## CsCdCl3 (cubic perovskite): search over pressure for a target mean nearest-neighbour distance

Goal: a mean nearest-neighbour distance of 2.8189 Å (within 0.0020 Å) for CsCdCl3 (cubic perovskite), to be reached by adjusting the pressure. All runs used PBEsol in Quantum ESPRESSO. Runs were possible only at 0, 0.5, 1 and 1.5 GPa.

Started at 1 GPa. Result: 2.7953 Å. Since the value was too low and pressure usually brings the atoms closer together, the setting was moved to 0.5 GPa. That run gave 2.8072 Å. From a straight line through the last two points, the target lay at about 0.01 GPa. At 0 GPa, the nearest available setting, the result was 2.8200 Å. This result was close enough to the target of 2.8189 Å, within the tolerance, and the search was finished.